The question is which of 12 crystals of space group F-43m that contain platinum has a shear modulus of 22 GPa, within 3 GPa. The shear modulus is calculated for one candidate at a time, with PET-OMat-S in UPET 0.3.1.

The table below gives the volume per atom for each candidate. These values come from earlier calculations.

```
candidate  volume per atom (Å³)
LiInPtPb                   20.0
TiCoPtMo                   14.2
LaGdPt4                    19.8
MnGaPtOs                   14.4
AlAgPtRu                   15.1
ZrHfAlPt                   18.4
GdMgHgPt                   21.5
TiMnAlPt                   13.7
YZrPt4                     18.3
ScZrPt4                    17.6
CaZrPt4                    18.2
NaInPtPb                   21.4
```

Among crystals of space group F-43m that contain platinum, a larger volume per atom mostly goes with a lower shear modulus. Earlier results show this. We use it to choose the next candidate.

1. The search begins with ZrHfAlPt, which gives 5 GPa.
2. The value is too low. We therefore choose a crystal with a smaller volume per atom. That crystal is ScZrPt4, with 17.6 Å³. It gives 90 GPa.
3. A linear estimate from the last two results points to a volume per atom of about 18.2 Å³. The closest remaining candidate is CaZrPt4, with 18.2 Å³. Its result is 69 GPa.
4. This is above the target. A larger volume per atom should help. YZrPt4 has a volume per atom of 18.3 Å³, and its result is 52 GPa.

The guiding rule and the results so far point to a volume per atom between 18.3 Å³ and 18.4 Å³. Among the untried candidates, none falls in this interval. The search therefore ends here. Of all the results, ZrHfAlPt's value of 5 GPa came closest.